**The volume per atom of Ti (hcp) as a function of share of Ti replaced by In**

We searched for the share of Ti replaced by In that brought the volume per atom of Ti (hcp) to 20.803 Å³, to within 0.500 Å³, using PBEsol calculations in VASP. Only a fixed set of settings was available for the simulations: 0, 25, 50, 75 and 100 %.

The search began at 25 %, which gave 17.646 Å³. The first value was too low. Without knowing which way to move, we ran a second calculation at 75 %, which gave 21.054 Å³. This matched 20.803 Å³ closely enough, and the search was complete. Interpolating between the runs, exactly 20.803 Å³ would have been reached at about 71.3 %.